This section searches 12 crystals that contain titanium for a density of 8.156 g/cm³, within 0.200 g/cm³. Each candidate is calculated in turn with PBE in CP2K 2026.2. The mean atomic mass is known for all candidates. The table lists it.

| candidate | mean atomic mass (u) |
|---|---|
| TiO2 (Pnma) | 26.6 |
| Ti3NiSi4 (Pm) | 39.3 |
| TiMoS5 (Pm) | 43.4 |
| LaTiS2N (I2_12_12_1) | 53.0 |
| HfTiPC (P4/mmm) | 67.3 |
| TiTa (Cmmm) | 114.4 |
| TiAl2W (P4/mmm) | 71.4 |
| TiGeO4 (F-43m) | 30.7 |
| ZrHfTiSiO8 (I-4m2) | 39.5 |
| Ti2V2WMo (C2/m) | 79.6 |
| HfTi2V2N5 (R3m) | 44.6 |
| Ti3NbAl6Ni2 (P2/m) | 43.0 |

Among crystals that contain titanium, a higher mean atomic mass mostly goes with a higher density. The search uses this to pick candidates. The search starts with TiTa. The result is 10.745 g/cm³. The value is above the target. The next candidate should have a lower mean atomic mass. Ti2V2WMo has 79.6 u, and it gives 8.234 g/cm³. This value is close enough to the target. No further crystal is checked.